Which of 11 crystals of space group Pc comes to a formation energy of -0.4759 eV/atom, within 0.1000 eV/atom, is found by calculating the candidates one after another with r2SCAN in the unnamed code. Previous calculations have established the volume per atom of every candidate. These values are collected in the following table.

```
candidate     volume per atom (Å³)
TaBiP4O10                    14.76
WMoO4                        11.03
Ga2CuAgTe3Se                 27.68
ZrVO4                        10.72
ZrWO4                        11.05
TaSbP4O10                    14.60
GeSnO4                       16.87
TaNbP2                       15.85
La2ZnCu2Sn                   23.11
La2ZnAg2Sn                   25.11
TaAlO4                        9.73
```

Previous results for crystals of space group Pc point to a pattern. Those with a larger volume per atom tend to have a higher formation energy, and this pattern steers the search. For WMoO4, tried first, the formation energy is -2.1204 eV/atom. This is too low, so the next candidate should have a larger volume per atom: La2ZnCu2Sn, with 23.11 Å³. It gives -0.4124 eV/atom. The value now falls within the accepted range around the target, so this is the crystal the search was after.